Among 9 crystals of three elements, we look for a volume per atom of 15.2 Å³, with a tolerance of 0.2 Å³. The volume per atom is calculated with PBE+U in VASP, one crystal after another.

For guidance, the table below gives the known mean atomic mass of each candidate.

| candidate | mean atomic mass (u) |
|---|---|
| MgFeF4 (Cmmm) | 26.0 |
| Gd3IrRu (P6_3/m) | 153.0 |
| MnSe2O5 (C2/c) | 36.6 |
| GdPt2Si2 (P4/nmm) | 120.7 |
| V2SO6 (P4_2/mnm) | 25.5 |
| Fe3SbF12 (Im-3m) | 32.3 |
| VS2O6 (P2_1/c) | 23.5 |
| V2S3O10 (C2/c) | 23.9 |
| NbCoO4 (C2/m) | 36.0 |

In earlier results for crystals of three elements, a higher mean atomic mass usually came with a larger volume per atom. The search makes use of this. The first candidate is Gd3IrRu, and its volume per atom comes out as 24.6 Å³. We need a lower value, so we choose MnSe2O5 with its lower mean atomic mass of 36.6 u. It gives 15.2 Å³. This crystal meets the target of 15.2 Å³, so the search stops after two runs.